# Computational search for a given bulk modulus in crystals of space group P1

Among 13 crystals of space group P1, one with a bulk modulus of 73.19 GPa, within 5.00 GPa, is sought. The bulk modulus is calculated for one candidate at a time at the PET-OMat-S level with UPET 0.3.1. The mean nearest-neighbour distance of each candidate, as known from earlier calculations, is listed in the following table.

| candidate | mean nearest-neighbour distance (Å) |
|---|---|
| Ni2PtRuSi2Ge2 | 2.375 |
| GeSn2TeSe3 | 2.760 |
| CuAg2HgAs2S6 | 2.348 |
| Mg4HfSi2SnN8 | 1.879 |
| Al3Co8Si5 | 2.314 |
| Al5Ga2InAs2P6 | 2.407 |
| ZnCuAgSnSe4 | 2.495 |
| AuPtGe5Sn3 | 2.694 |
| Zn2HgTe3 | 2.695 |
| Al3Ga3AsP5 | 2.389 |
| AlGa5As4P2 | 2.420 |
| PdPt3Si2Ge2 | 2.468 |
| In5AsP3N | 2.438 |

Earlier results for crystals of space group P1 show that a larger mean nearest-neighbour distance mostly goes with a lower bulk modulus, and this trend is used to guide the choice of candidates.

Calculation of the first candidate, ZnCuAgSnSe4, gives 50.67 GPa. As the result is too low, Al5Ga2InAs2P6 is calculated next, its mean nearest-neighbour distance of 2.407 Å being smaller. It yields 72.87 GPa. With this value, the target of 73.19 GPa is reached, and this crystal was taken as the answer after two runs.